### Selecting among films with (11-20) faces that contain carbon by ionisation energy

Out of 9 films with (11-20) faces that contain carbon, one with an ionisation energy of 4.71 eV is wanted, within 0.02 eV. The ionisation energy of each candidate is calculated separately, with LDA in CP2K 2026.2. The structures used here come from an earlier relaxation with PBEsol.

Earlier calculations give the band gap of each candidate, as listed below.

```
candidate       crystal structure   film  band gap (eV)
VTl2CS(11-20)               P-6m2  3.5 Å          0.215
SiGe6C(11-20)                P3m1  3.8 Å          0.471
GeSn3C2(11-20)               P3m1  3.7 Å          0.563
Si4GeC(11-20)                P3m1  3.6 Å          0.579
VGaC2(11-20)                  R3m  9.9 Å          0.538
Si2GeC(11-20)                P3m1  3.4 Å          0.604
Si7C(11-20)                   R3m  3.7 Å          0.679
Al4C3(11-20)                 R-3m  6.7 Å          1.407
In2CS(11-20)                  R3m  7.6 Å          0.530
```

In earlier results for films with (11-20) faces that contain carbon, the band gap and the ionisation energy mostly rise together, so that a larger band gap tends to mean a higher ionisation energy. The candidates are picked with this in mind.

A first calculation for SiGe6C(11-20) gives an ionisation energy of 4.62 eV. The result is below the target. We therefore move to a crystal with a larger band gap, namely VGaC2(11-20) (0.538 eV), which gives 4.71 eV. This crystal meets the requirement, and the search ends here.